Target: a density of 13.06 g/cm³ for WMoN2 (P-6m2), within 0.03 g/cm³, to be reached by adjusting the pressure. Runs use PET-OMat-S in UPET. The settings open to us are limited to 0, 5, 10 and 20 GPa.

The first run, at 0 GPa, gives 12.42 g/cm³. Current result too low, and pressure raises the density, so the search moves to 10 GPa. Result: 12.77 g/cm³. Drawing a straight line through the last two results puts the target near 18.3 GPa. Next run at 20 GPa, the nearest available, gives 13.07 g/cm³. This is within the tolerance, so the search ends.